We want the share of Cd replaced by Hg that brings the density of Mg2Cd3Te5 (I-4m2) to 6.3 g/cm³, give or take 0.1 g/cm³. Calculations with PBEsol, run in the unnamed plane-wave code, are used to find it. Worth bearing in mind that runs are limited to 0, 16.7, 66.7, 83.3 and 100 %.

At 16.7 % the calculation returns 5.2 g/cm³. The value is below the target. With only one point the direction is unknown, so we try 83.3 %, which gives 6.1 g/cm³. By a linear estimate the target sits at about 98 %, so the next run is at the nearest available setting, 100 %. Result: 6.3 g/cm³. This meets the target of 6.3 g/cm³ to within the tolerance, and the search ends.